I ask which of 10 crystals that contain aluminium has a band gap of 6.13 eV, within 0.20 eV, and calculate the band gap one candidate at a time with revPBE in VASP. All structures were relaxed with PBEsol prior to the calculations reported here.

I use the known mean atomic mass of the candidates, given below, to guide the search.

```
candidate        mean atomic mass (u)
GaAlAs2 (F-43m)                    62
ScZnAlO4 (R3m)                     29
AlCoRh (P3m1)                      63
YAl2Ge2 (P-3m1)                    58
TaAlS4 (Cmmm)                      56
AlCuC2O6 (R-3)                     21
Al2SiGeO7 (Cm)                     24
Al2O3 (R-3c)                       20
NbAlO4 (P-4m2)                     31
ScAl2BiO6 (R3)                     40
```

Among crystals that contain aluminium, a higher mean atomic mass has mostly gone with a smaller band gap in earlier results, and I rely on this to choose among the candidates. I begin with GaAlAs2 and find a band gap of 0.90 eV. The value lies below the target, so I select Al2O3, with a lower mean atomic mass of 20 u. I find 6.17 eV. I therefore take this crystal as the one I was looking for, since its result meets the target within the tolerance. In total I made two runs.